At what biaxial strain in the (100) plane does the band gap of ZrHf3S8 (C2/m) come to 0.688 eV, within 0.010 eV? Calculations with PBE+D3(BJ) in VASP 6.6.1 answer this. The runs are restricted to -1.5, 0, +1.5 and +3 %.

The search starts at 0 %, with 0.772 eV.
The value is too high, and one run does not show which way to go, so +1.5 % is tried next: 0.837 eV.
A linear estimate places the target at about -1.9 %. The run at the nearest setting, -1.5 %, yields 0.692 eV.
This is within the tolerance of the target, and the search ends.